**Matching a set in-plane stress for MgZn3O4 (P3m1) by varying the biaxial strain in the (0001) plane**

At which biaxial strain in the (0001) plane does the in-plane stress of MgZn3O4 (P3m1) come to -7.083 GPa, within 0.600 GPa? Calculations with PET-MAD-S 1.6, run in UPET, are used to find out. The settings open to calculation are limited to -3, -1.5, +1.5 and +3 %.

Starting at +1.5 %, the result is 3.091 GPa. At this stage the result is too high. It is known that more stretching needs more tensile stress, so the search moved to -3 %, which gave -7.079 GPa. This meets the target within the tolerance, so the search is complete after two runs.